## Finding the pressure at which Al (fcc) reaches a target lattice parameter a

To answer at which pressure the lattice parameter a of Al (fcc) reaches 3.8749 Å within 0.0070 Å, runs with PBEsol in SIESTA are carried out. Only the settings 0, 3, 6, 9 and 12 GPa were available for the runs.

First, 3 GPa is tried, giving 3.9778 Å. It is known that pressure usually shortens the lattice parameters. With the present value too high, the next run therefore uses 9 GPa, which yields 3.9055 Å. Linear estimation from the last two runs gives about 11.5 GPa. Of the available settings, 12 GPa lies nearest, and it yields 3.8754 Å. Here the tolerance is met, and the search stops after three runs in total.